For LiF (rock salt), the share of Li replaced by Na is changed until the lattice parameter a is 4.22 Å, within 0.03 Å. All runs are done with PET-OMat-S+D3(BJ) in UPET. Only the values 0, 25, 75 and 100 % can be sampled in the calculations.

The search begins at 0 %, which gives 3.99 Å. Run one used the outermost setting, and the value came out too low. The remaining settings are all on one side. The search moved to 25 %. This run gave 4.22 Å. The result is within the tolerance, so the search stops. In total we made two runs.